## Screening crystals of space group I4/mmm for a target minimum optical phonon frequency

Which of 13 crystals of space group I4/mmm has a minimum optical phonon frequency of 164.19 cm⁻¹, within 4.00 cm⁻¹? To answer this, the minimum optical phonon frequency of one candidate after another is calculated with EAM in LAMMPS.

Earlier calculations provide the volume per atom for every candidate. These values are collected in the following table.

```json
[
  {"candidate": "Fe4Pd", "volume per atom (Å³)": 12.2},
  {"candidate": "PdPt3", "volume per atom (Å³)": 14.9},
  {"candidate": "TaAl3", "volume per atom (Å³)": 16.8},
  {"candidate": "Fe4Pt", "volume per atom (Å³)": 11.7},
  {"candidate": "Al2CoNi", "volume per atom (Å³)": 11.5},
  {"candidate": "Fe4Ni", "volume per atom (Å³)": 11.4},
  {"candidate": "Ta2Mo3", "volume per atom (Å³)": 16.5},
  {"candidate": "Ni2Pd", "volume per atom (Å³)": 12.4},
  {"candidate": "Ta8Pd", "volume per atom (Å³)": 17.9},
  {"candidate": "Al2Pt", "volume per atom (Å³)": 15.7},
  {"candidate": "FePd4Pt3", "volume per atom (Å³)": 14.2},
  {"candidate": "CuPt2", "volume per atom (Å³)": 13.6},
  {"candidate": "NiAg3", "volume per atom (Å³)": 15.9}
]
```

In earlier results for crystals of space group I4/mmm, candidates with a larger volume per atom have mostly had a lower minimum optical phonon frequency. This is used here to narrow the choice. The first calculation, for TaAl3, yields a minimum optical phonon frequency of 111.54 cm⁻¹. The value is below the target. The next candidate therefore has a smaller volume per atom: CuPt2, at 13.6 Å³, gives 95.25 cm⁻¹. The result for CuPt2 moved away from the target, contrary to the rule of thumb, so the volume per atom is evidently not all that counts. The search continues. Since the last result is too low, Fe4Ni is chosen next for its smaller volume per atom of 11.4 Å³. The calculation gives 187.32 cm⁻¹. A straight line through the last two results puts the target at a volume per atom of about 12.0 Å³. Of the crystals left, Fe4Pd comes nearest (12.2 Å³), and it gives 136.16 cm⁻¹. A straight line through the last two results puts the target at a volume per atom of about 11.8 Å³. Of the candidates left, Fe4Pt (11.7 Å³) comes nearest, and it gave 122.83 cm⁻¹. The calculation for Fe4Pt did not follow the rule of thumb, as its result lies further from the target. The volume per atom is thus only a rough guide, and the search proceeds. To raise the value toward the target, we move to a smaller volume per atom with Al2CoNi, whose volume per atom is 11.5 Å³. Its result is 166.68 cm⁻¹. This crystal is therefore the one that was looked for, and the search ends here.